**Which of the films with (001) faces has the wanted electron affinity?**

Using HSE06 in VASP 6.6.1, we calculate the electron affinity of 10 films with (001) faces one at a time until one comes to 3.0 eV, within 0.2 eV. The geometries were not relaxed in this step, but earlier with PBEsol.

For each candidate, the band gap is available from previous calculations and is listed below.

<table>
<tr><th>candidate</th><th>crystal structure</th><th>film</th><th>band gap (eV)</th></tr>
<tr><td>KF(001)</td><td>rock salt</td><td>21.2 Å</td><td>6.734</td></tr>
<tr><td>NbInO4(001)</td><td>P2/c</td><td>7.7 Å</td><td>4.187</td></tr>
<tr><td>ZrGeO4(001)</td><td>I4_1/a</td><td>5.3 Å</td><td>5.389</td></tr>
<tr><td>TiGeO4(001)</td><td>I4_1/a</td><td>7.7 Å</td><td>4.525</td></tr>
<tr><td>Sr2Cd3O5(001)</td><td>–</td><td>12 Å, Sr at the surface</td><td>1.837</td></tr>
<tr><td>Zr3Se2O4(001)</td><td>–</td><td>8 Å, Se at the surface</td><td>1.616</td></tr>
<tr><td>GeSnO4(001)</td><td>P2_1/c</td><td>7.4 Å</td><td>2.235</td></tr>
<tr><td>CsRbCl2(001)</td><td>–</td><td>14 Å, Rb at the surface</td><td>5.876</td></tr>
<tr><td>CO2(001)</td><td>P4_12_12</td><td>7.0 Å</td><td>7.513</td></tr>
<tr><td>SiGeO4(001)</td><td>P-42_1m</td><td>16.7 Å</td><td>2.762</td></tr>
</table>

For films with (001) faces, earlier results suggest that the electron affinity is mostly smaller where the band gap is larger. We let this guide the search.

We start with CsRbCl2(001), which gives 1.1 eV.

The result is below the target, so we pick a crystal with a smaller band gap. NbInO4(001), at 4.187 eV, gives 3.4 eV.

A straight line through the last two results puts the target at a band gap of about 4.481 eV. Of the candidates left, TiGeO4(001) comes nearest (4.525 eV), and it gives 4.3 eV.

With TiGeO4(001), the result went away from the target, contrary to the rule of thumb. Clearly the band gap is not the whole story, but we continue. To bring the result down, we choose ZrGeO4(001), whose band gap is larger at 5.389 eV. The calculation gives 3.2 eV.

With this result inside the tolerance, the search has found its crystal after four runs.